So, for Mg6ZnO7 (R-3m), we're looking for the biaxial strain in the (11-20) plane where the density comes out at 4.028 g/cm³, within 0.004 g/cm³. Each run is a rigid-ion Morse calculation in LAMMPS. The runs available to us cover -0.5, 0, +0.5 and +1 %, and nothing in between.

First we try 0 %, which gives 4.053 g/cm³. With the value too high, and given that stretching a crystal usually lowers its density, the next setting to try is +0.5 %. It gives 4.026 g/cm³. That is within the tolerance, so we stop. Between the runs, an interpolation puts exactly 4.028 g/cm³ at about +0.463 %.